Which of 8 crystals with the fluorite structure had a minimum optical phonon frequency of 208.0 cm⁻¹, within 20.0 cm⁻¹? We calculated one candidate after another with PET-OMAD-S in UPET. The known mean atomic mass of all candidates is given below.

```
candidate  mean atomic mass (u)
PbF2                         82
ZrS2                         52
SrH2                         30
BaH2                         46
NiSi2                        38
CaH2                         14
BaCl2                        69
IrSi2                        83
```

For crystals with the fluorite structure, a higher mean atomic mass had mostly come with a lower minimum optical phonon frequency in earlier results, so the search followed that trend.

First, BaH2 was calculated and gave 570.0 cm⁻¹. Since the result was too high, we chose PbF2, with a higher mean atomic mass of 82 u. It gave 104.9 cm⁻¹. A linear estimate from the last two results gave a mean atomic mass of about 74 u. The closest remaining candidate was BaCl2 (69 u), which gave 122.8 cm⁻¹. To bring the value up, we picked ZrS2, with a lower mean atomic mass of 52 u, and obtained 153.6 cm⁻¹. The search closed after four runs without a result. Judged by the values obtained and the rule guiding the search, the mean atomic mass sought lay between 46 u and 52 u. None of the candidates not yet computed fell within those limits. The closest value was 153.6 cm⁻¹, for ZrS2.